This search determines the share of Ag replaced by Cu that brings the lattice parameter a of Ag4SO (P-43m) to 4.93 Å (tolerance 0.04 Å). Each run is a PBE calculation in the unnamed code. Runs are available only at 0, 25, 75 and 100 %.

The search starts at 25 %, where the value is 5.01 Å. This is too high, and one run does not show which way to go, so a second run is made at 100 %. It gives 4.61 Å.

The target falls between 25 % and 100 %. A run at 75 % gives 4.82 Å. The search ends without a match. Results for 25 % and 75 %, adjacent settings, lie on either side of 4.93 Å, both outside the tolerance. The nearest is 25 % at 5.01 Å. Interpolating linearly gives about 46 %.